To find where the volume per atom of YInF6 (P4/mmm) comes to 18.942 Å³, within 0.030 Å³, we vary the biaxial strain in the (110) plane and calculate each setting with PBEsol in the unnamed plane-wave code. We can compute the crystal only at -1.5, -0.75, 0, +0.75 and +1.5 %.

Starting at 0 %, we get 19.074 Å³. The current value is too high. It is known that stretching a crystal usually gives it more volume, so the search shifts to −1.5 % and finds 18.770 Å³. A straight line through the last two runs reaches the target at about −0.65 %. The nearest available setting is −0.75 %, and it gives 18.923 Å³. The value falls inside the tolerance around the target, which ends the search after three runs.

The following table collects each calculation from the text, in the sequence in which it ran.

\begin{tabular}{lr}
\hline
strain (\%) & volume per atom (Å³) \\
\hline
0 & 19.074 \\
-1.5 & 18.770 \\
-0.75 & 18.923 \\
\hline
\end{tabular}